This entry records a search for the biaxial strain in the (0001) plane at which MgZn5O6 (P31m) has a mean nearest-neighbour distance of 1.959 Å, to within 0.001 Å. All runs use rigid-ion Morse in LAMMPS 22 Jul 2025. It should be recorded that runs were possible at -2.25, -1.5, -0.75 and 0 % and at no other settings.

At 0 %, the result was 1.963 Å.

It is known that stretching a crystal usually moves its atoms apart. As the present value is too high, the search moved to -0.75 %, which gave 1.959 Å.

The target is thus met within the tolerance, and the search concludes.